Which of 9 films with (0001) faces that contain oxygen has an ionisation energy of 8.39 eV, within 0.20 eV, is examined here with PBE in CP2K 2026.2, the ionisation energy being calculated for one candidate at a time. For each candidate, the mean nearest-neighbour distance obtained in earlier calculations is given in the table below.

| candidate | crystal structure | film | mean nearest-neighbour distance (Å) |
|---|---|---|---|
| Ga2O3(0001) | R-3c | 4.5 Å | 1.8541 |
| AlGaO3(0001) | – | 9 Å, Ga at the surface | 1.8761 |
| Al2GaBiO6(0001) | – | 9 Å, Bi at the surface | 1.9145 |
| SiO2(0001) | P3_221 | 7.3 Å | 1.5914 |
| GeO2(0001) | P3_221 | 7.6 Å | 1.7746 |
| La2O3(0001) | P-3m1 | 6.0 Å | 2.4435 |
| YAl2GaO6(0001) | – | 9 Å, Y at the surface | 1.8986 |
| In2O3(0001) | R-3c | 12.1 Å | 2.1240 |
| Rh2O3(0001) | R-3c | 7.0 Å | 1.9957 |

Among films with (0001) faces that contain oxygen, a larger mean nearest-neighbour distance has been found in earlier results to go mostly with a lower ionisation energy, and the selection was guided accordingly.

1. A value of 4.33 eV is found for the first candidate, Al2GaBiO6(0001).
2. To raise the result, a crystal with a smaller mean nearest-neighbour distance is selected: SiO2(0001) (1.5914 Å). Its calculation yields 8.60 eV.
3. This result is too high, so a crystal with a larger mean nearest-neighbour distance is taken next: GeO2(0001), with a mean nearest-neighbour distance of 1.7746 Å. It gives 8.26 eV.

The target of 8.39 eV is reached within the tolerance, and the search was completed after three runs with this crystal.